Target: a bulk modulus of 356.3 GPa, within 8.0 GPa, among 13 crystals that contain tantalum. Each candidate is calculated in turn with MACE-MPA-0 in MACE. Each candidate's volume per atom, as obtained in earlier calculations, is given in the table.

| candidate | volume per atom (Å³) |
|---|---|
| Zr2Ta3C5 (R-3m) | 11.881 |
| TiTaGe (I4/mmm) | 17.310 |
| TaMo3C4 (Pm-3m) | 10.678 |
| Y2TaNbO8 (P1) | 12.401 |
| Ta2Mo2Si5Ge3 (Amm2) | 14.571 |
| Zr3Ta3Al2C4 (P3m1) | 14.419 |
| HfTaNbSi6 (P2) | 15.064 |
| Ta12GaGe3 (Fm-3) | 16.626 |
| TaAs (I4_1md) | 17.453 |
| Ta3Si2Ge4 (C2) | 15.539 |
| K2TaI6 (Fm-3m) | 42.075 |
| Ta2Nb4C3 (C2/m) | 13.987 |
| Ta4VC5 (C2/m) | 10.816 |

In crystals that contain tantalum, earlier results link a larger volume per atom mostly to a lower bulk modulus. This trend guides which candidate comes next. We start with Ta12GaGe3, which gives 177.1 GPa. The value is below the target. A candidate with a smaller volume per atom, TaMo3C4 at 10.678 Å³, gives 359.9 GPa. The target of 356.3 GPa is met by TaMo3C4, at 359.9 GPa, after two runs.